We determine the biaxial strain in its plane at which WMoS4 (single layer) has an ionisation energy of 5.93 eV. The tolerance is 0.01 eV. Calculations use LDA as implemented in ABINIT 10.8.3. The crystal structures were relaxed beforehand with PBEsol. Calculations are available only at 0, +1.5, +3 and +6 %.

The initial setting is 0 %. It yields 6.05 eV.

The first run used a setting at one end of the range and gave a value that is too high. Only settings on one side remain. The next run therefore uses +3 %, which gives 5.93 eV. This is within the tolerance, so no further run is needed.